We look for the pressure at which Al4GaAsP4 (R3m) has an electronic permittivity of 7.874. A result within 0.009 of this counts as a match. All runs use r2SCAN in the unnamed code. It helps to know from the start that runs are possible only at 0, 2, 4, 6 and 8 GPa and at no setting in between.

To start, we run the calculation at 0 GPa. It gives 7.899. A value that is too high at an extreme setting narrows the search a good deal: only the settings on one side are left. Following this, we move on to 4 GPa. The calculation gives 7.821. A linear estimate from the last two runs puts the target at about 1.3 GPa. The nearest setting we can use is 2 GPa, which gives 7.853. Here no available setting gives the target. The neighbouring settings 0 GPa and 2 GPa give results on either side of 7.874, yet both fall outside the tolerance. The nearest result comes from 2 GPa, which gives 7.853. If we draw a straight line between the two results, it meets the target at about 1.1 GPa.